The goal is a Fermi velocity of 5.261 ×10⁵ m/s for ScRu (CsCl type), give or take 0.020 ×10⁵ m/s. The question is what pressure gets there. We use PBEsol calculations in GPAW to find out. Runs were possible at a fixed set of settings only. These were 0, 2, 4, 6 and 8 GPa.

At 0 GPa, the calculation gives 5.091 ×10⁵ m/s. The first run sat at one end of the range of settings, and its value was too low. That leaves only settings on one side. The next run uses 2 GPa. It gives 5.170 ×10⁵ m/s.

Draw a straight line through the last two points. It reaches the target near 4.3 GPa. At 4 GPa, the nearest option, the result is 5.249 ×10⁵ m/s. The value is within the tolerance. No further runs are needed.